## Target volume per atom for Cd2TeSe (P-4m2): search over biaxial strain in the (110) plane

The aim is to find the biaxial strain in the (110) plane at which Cd2TeSe (P-4m2) has a volume per atom of 31.121 Å³, to within 0.040 Å³. Calculations use PBEsol in VASP 6.6.1. The setting can take the values -3.6, -2.4, -1.2 and 0 %, and runs at intermediate settings are not possible.

A first run at -3.6 % yields 30.348 Å³. So far the result is too low. It is known that stretching a crystal usually gives it more volume. This points to -1.2 % as the next setting, which yields 30.899 Å³. The straight line through the last two results meets the target at roughly -0.2 %. Running at the nearest setting, 0 %, gives 31.143 Å³. This is within the tolerance, so the search stops here.